Worked example: which strain along [001] under uniaxial stress yields the wanted mean nearest-neighbour distance for Au2PdPt (P2/m)

The task is to find the strain along [001] under uniaxial stress that brings the mean nearest-neighbour distance of Au2PdPt (P2/m) to 2.855 Å, within 0.001 Å. Each run is a calculation with SevenNet-0 in SevenNet. The allowed settings are 0, +0.5, +1 and +1.5 %, and no others.

Start with a run at +0.5 %. This gives 2.860 Å.
The value exceeds the target. We do not yet know the direction of change, so a second run is made at 0 %. The result is 2.862 Å.
The linear estimate is +1.75 %. Of the available settings, +1.5 % is nearest. It yields 2.850 Å.
From the last two points, a straight line predicts the target at roughly +0.88 %. We choose +1 %, which is closest. The result is 2.856 Å.
The value matches the target within the tolerance. The search is complete after four runs.